A target density of states near the Fermi level among films that contain cobalt

The target is a density of states near the Fermi level of 0.70 states/eV per atom, with a tolerance of 0.02 states/eV per atom, among 12 films that contain cobalt. Each candidate is calculated in turn with PBEsol in Quantum ESPRESSO. For each candidate, the mean nearest-neighbour distance is already known from earlier calculations:

| candidate | crystal structure | film | mean nearest-neighbour distance (Å) |
|---|---|---|---|
| Mn2CoAu(110) | P4/mmm | 6.3 Å | 2.506 |
| Ti2AlCo4Ag(100) | Cmmm | 12.1 Å | 2.446 |
| CoCu(001) | Pmmn | 5.0 Å | 2.410 |
| Co2PtIr(100) | I-4m2 | 7.3 Å | 2.503 |
| Al2Co(11-20) | CdI2 type | 5.5 Å | 2.364 |
| MnCoB2(100) | Pmn2_1 | 9.0 Å | 1.933 |
| Fe3Co2(010) | Fmmm | 7.9 Å | 2.386 |
| CoNiSi2(010) | – | 12 Å, Co at the surface | 2.233 |
| CoPtSeO(11-20) | R3m | 4.6 Å | 1.994 |
| CaCoNiP2(100) | I-4m2 | 3.8 Å | 2.257 |
| CoNi2Si3(001) | – | 8 Å, Co at the surface | 2.243 |
| ZnCoSO(11-20) | P3m1 | 5.2 Å | 1.973 |

Within films that contain cobalt, earlier results point to a higher density of states near the Fermi level for those with a larger mean nearest-neighbour distance, in most cases. This serves as a guide in the search.

The first candidate is Al2Co(11-20), and its density of states near the Fermi level comes out as 0.89 states/eV per atom. Since the value is above the target, a candidate with a smaller mean nearest-neighbour distance is chosen: CoNi2Si3(001), at 2.243 Å. Its result is 0.43 states/eV per atom. A straight line through the last two results puts the target at a mean nearest-neighbour distance of about 2.314 Å. Of the remaining candidates, CaCoNiP2(100) comes nearest (2.257 Å), and it gives 0.71 states/eV per atom. With this result, the search has found its crystal.